We searched for the pressure that brought the volume per atom of Ge3SnS4 (Pmmm) to 19.57 Å³, to within 0.02 Å³, using LDA calculations in CP2K. Only a fixed set of settings was available for the simulations: 0, 0.5, 1 and 1.5 GPa.

At 0 GPa, the starting point, the result was 19.70 Å³.

The value so far was too high. Since pressure lowers the volume per atom, the next run used 1 GPa, which gave 19.44 Å³.

The last two runs, joined by a straight line, pointed to roughly 0.50 GPa. At 0.5 GPa, the closest setting on offer, the result was 19.57 Å³.

With that, the target of 19.57 Å³ was met, and the search stopped.